At what pressure does the band gap of ScAlO3 (R-3c) reach 4.035 eV, within 0.006 eV? Calculations with LDA in SIESTA are used to answer this. The geometries were taken from an earlier relaxation with PBEsol. Results can be obtained at 0, 5, 10, 15 and 20 GPa and at no other setting.

A first run at 0 GPa gives 3.977 eV. The search began at the end of the range. That first value was too low. So the remaining settings all lie on one side. Next comes 5 GPa, which gives 4.009 eV.

Linear estimation from the last two runs suggests 9.1 GPa. Taking the nearest available setting, 10 GPa, one obtains 4.038 eV. The result meets the target within the tolerance, and the search stops here, after three runs.